# Reaching a set density of states near the Fermi level in Cu2Pt (I4/mmm) by adjusting the thickness of a film with (001) faces

At which thickness of a film with (001) faces does the density of states near the Fermi level of Cu2Pt (I4/mmm) come to 0.414 states/eV per atom, within 0.004 states/eV per atom? Calculations with PBEsol in VASP answer this. Results are available for 4.9, 9.8, 14.7 and 19.6 Å, and nowhere in between.

Starting at 4.9 Å gives a value of 0.486 states/eV per atom. With the first run at an extreme setting and a result above the target, there is no room to go further out. The search continues with 14.7 Å and obtains 0.403 states/eV per atom. Results at 4.9 Å and 14.7 Å lie on either side of the target, so 9.8 Å, lying between them, is next. It gives 0.412 states/eV per atom. This is within the tolerance, so the search ends here.